At what pressure does the volume per atom of PbS (CsCl type) come to 24.050 Å³? A result within 0.100 Å³ is accepted, and each run is made with r2SCAN in the unnamed plane-wave code. Calculations can be carried out at the following settings only: 0, 1.5, 3 and 6 GPa.

A starting value of 22.987 Å³ is obtained at 3 GPa. The next setting is fixed by the observation that pressure lowers the volume per atom. As the present value is too low, the run is made at 0 GPa. It gives 24.046 Å³. The required value, 24.050 Å³, is reproduced within the tolerance, and the search is concluded.